Question: at which biaxial strain in the (001) plane does the strain normal to the plane of Sn2SeS (Pmm2) reach 1.0 %, within 0.3 %? Calculations with CHGNet 0.3.0 in the chgnet package are used to find out. Calculations are limited to -2, -1, +1 and +2 %.

Run 1, at -2 %, yields 2.9 %. Current value too high. As a crystal that is stretched in a plane usually gets thinner across it, -1 % is the setting to try now. It gives 1.2 %. This meets the target of 1.0 %. Search ends.